Calculations with PBE in CP2K are used to establish the biaxial strain in the (001) plane that gives VC (rock salt) an in-plane stress of 8.566 GPa, to within 1.000 GPa. The available settings are restricted to -1.6, -0.8, +0.8 and +1.6 %.

The initial run is carried out at +0.8 % and gives 5.450 GPa. The current value being too low, the next setting is taken on the side indicated by the fact that more stretching needs more tensile stress. At +1.6 %, 10.389 GPa is found. No available setting gives a result within the tolerance. The target of 8.566 GPa lies between the results for +0.8 % and +1.6 %, which are neighbouring settings, but neither result is close enough. The closest is obtained at +1.6 %, with 10.389 GPa. A straight line between the two results reaches the target at about +1.30 %.